Screening crystals of four elements for a chosen value of band gap

The question is which of 14 crystals of four elements reaches a band gap of 5.108 eV within 0.200 eV. Each candidate gets its own r2SCAN calculation in GPAW 26.7.0.

Each candidate is listed with its mean atomic mass, known beforehand.

```
candidate,structure,mean atomic mass (u)
Na2MgC2O6,R-3,17
Hf2TiNbO8,Cmm2,52
Cu2HgSiO4,Pmn2_1,52
Cu2PdPtO4,P2/m,62
Zr2SiSnO8,Pmmm,38
Ag2SbPS6,Cm,56
ZnHgTeSe,Pmm2,118
YCu3Bi2O6,C2/m,66
Zn3HgTe2S2,P3m1,90
Bi2Se2ICl,Pmn2_1,123
Sr3ZrSn2O9,P4/mmm,49
Cd4GeSn3As8,C2,92
CsNa2ScF6,I4/m,34
Al6Co2RhRu3,Cmmm,57
```

Among crystals of four elements, a higher mean atomic mass has mostly gone with a smaller band gap in earlier results, so I let that guide which candidate to try.

My first calculation is for Zr2SiSnO8. The result is 2.215 eV. To bring the value up I go to a lower mean atomic mass: Na2MgC2O6 at 17 u gives 5.244 eV. The result is close enough to 5.108 eV, which makes this the crystal I was after.